# Screening crystals of two elements by minimum direct gap

We search 9 crystals of two elements for one with a minimum direct gap of 1.462 eV, within 0.200 eV. Each candidate is calculated in turn with SCAN in GPAW. We took the structures as relaxed with r2SCAN+D3(BJ) and did not relax them again. For guidance, the table below gives the known mean atomic mass of each candidate.

```json
[
  {"candidate": "GeI4", "structure": "P-43m", "mean atomic mass (u)": 116.0},
  {"candidate": "PbF4", "structure": "I4/mmm", "mean atomic mass (u)": 56.6},
  {"candidate": "GaSe", "structure": "P6_3mc", "mean atomic mass (u)": 74.3},
  {"candidate": "HfO2", "structure": "CdI2 type", "mean atomic mass (u)": 70.2},
  {"candidate": "SiO2", "structure": "CdI2 type", "mean atomic mass (u)": 20.0},
  {"candidate": "ZrSe2", "structure": "P4_2/nmc", "mean atomic mass (u)": 83.1},
  {"candidate": "SnF4", "structure": "I4/mmm", "mean atomic mass (u)": 38.9},
  {"candidate": "CdCl2", "structure": "R-3m", "mean atomic mass (u)": 61.1},
  {"candidate": "SiBr3", "structure": "C2/m", "mean atomic mass (u)": 66.9}
]
```

Earlier results for crystals of two elements show that those with a higher mean atomic mass mostly have a smaller minimum direct gap. This guides the choice of candidates.

1. We start with GeI4, which gives 1.220 eV.
2. We need a higher value, so we choose ZrSe2 with its lower mean atomic mass of 83.1 u. It gives 0.898 eV.
3. The result for ZrSe2 moved away from the target, against the rule of thumb. So the mean atomic mass is not all that counts. We continue the search. We need a higher value, so we choose GaSe with its lower mean atomic mass of 74.3 u. It gives 1.370 eV.

So this is the crystal that matches the target of 1.462 eV, and the search ends.